Using VASP 6.6.1 with PBEsol, we looked for the biaxial strain in the (001) plane at which PtRu (P4/mmm) attains a volume per atom of 14.24 Å³, accepting results within 0.02 Å³. Runs are available at -1.6, -0.8, 0, +0.8 and +1.6 % and at no other settings.

Beginning at 0 %, we find 14.12 Å³. The value so far is too low. Since stretching a crystal usually gives it more volume, the next run moved to +1.6 %, which gave 14.34 Å³. The linear estimate based on the last two runs is about +0.87 %. Running at +0.8 %, the nearest setting on offer, gives 14.23 Å³. The result falls within the tolerance, so this setting is the one we keep.

For reference, every run discussed so far is collected below in the order it was made.

```
strain (%)	volume per atom (Å³)
0	14.12
1.6	14.34
0.8	14.23
```